Here is the question. At which strain along [001] under uniaxial stress does the volume per atom of GeO2 (rutile) reach 9.367 Å³, within 0.006 Å³? We answer it with rigid-ion Morse calculations in LAMMPS. Nothing between the listed points is computed. The available settings are -3, -2, -1 and 0 %.

The search begins at 0 %, which gives 9.404 Å³.

The value came out too high. What we know is that stretching a crystal usually gives it more volume. So -1 % is the sensible next step. It gives 9.366 Å³.

That result falls inside the tolerance. The search ends here, with two runs in total.

Exactly 9.367 Å³ would lie near -0.97 %. That follows from interpolating between the runs.